The question is which of 13 films with (10-10) faces that contain selenium has a surface energy of 0.54 J/m², within 0.01 J/m². We calculate the surface energy with PET-OMAD-S in UPET, one candidate at a time.

Earlier calculations already give the mean nearest-neighbour distance for every candidate. These values are collected here.

```json
[
  {"candidate": "Pb6SeS5(10-10)", "crystal structure": "P-3m1", "film": "11.1 Å", "mean nearest-neighbour distance (Å)": 2.759},
  {"candidate": "Sn3Te2Se(10-10)", "crystal structure": "P-3m1", "film": "3.8 Å", "mean nearest-neighbour distance (Å)": 2.836},
  {"candidate": "Pb3Te2Se(10-10)", "crystal structure": "P-3m1", "film": "15.5 Å", "mean nearest-neighbour distance (Å)": 3.007},
  {"candidate": "ZnHgSe2(10-10)", "crystal structure": "P6_3mc", "film": "11.0 Å", "mean nearest-neighbour distance (Å)": 2.456},
  {"candidate": "ZnSe(10-10)", "crystal structure": "wurtzite", "film": "6.9 Å", "mean nearest-neighbour distance (Å)": 2.368},
  {"candidate": "BaMo3Se3(10-10)", "crystal structure": "P6_3/m", "film": "7.7 Å", "mean nearest-neighbour distance (Å)": 2.696},
  {"candidate": "MgCdSe2(10-10)", "crystal structure": "P6_3mc", "film": "3.7 Å", "mean nearest-neighbour distance (Å)": 2.509},
  {"candidate": "CdSn3Se4(10-10)", "crystal structure": "R-3m", "film": "3.6 Å", "mean nearest-neighbour distance (Å)": 2.657},
  {"candidate": "CdSe(10-10)", "crystal structure": "wurtzite", "film": "14.9 Å", "mean nearest-neighbour distance (Å)": 2.597},
  {"candidate": "HgSe(10-10)", "crystal structure": "wurtzite", "film": "7.5 Å", "mean nearest-neighbour distance (Å)": 2.580},
  {"candidate": "Pb2SeS(10-10)", "crystal structure": "R-3m", "film": "6.1 Å", "mean nearest-neighbour distance (Å)": 2.753},
  {"candidate": "Cd2SeS(10-10)", "crystal structure": "P6_3mc", "film": "11.0 Å", "mean nearest-neighbour distance (Å)": 2.504},
  {"candidate": "SnPb2Te2Se(10-10)", "crystal structure": "P-3m1", "film": "7.7 Å", "mean nearest-neighbour distance (Å)": 2.941}
]
```

We let earlier results guide the search. For films with (10-10) faces that contain selenium, those with a larger mean nearest-neighbour distance have mostly shown a higher surface energy.

The first candidate is Pb6SeS5(10-10), and its surface energy comes out as 0.47 J/m². The result is below the target, which points to a crystal with a larger mean nearest-neighbour distance. Next is Sn3Te2Se(10-10) (2.836 Å), giving 0.54 J/m². With this value inside the tolerance, the search is complete and this crystal is the answer.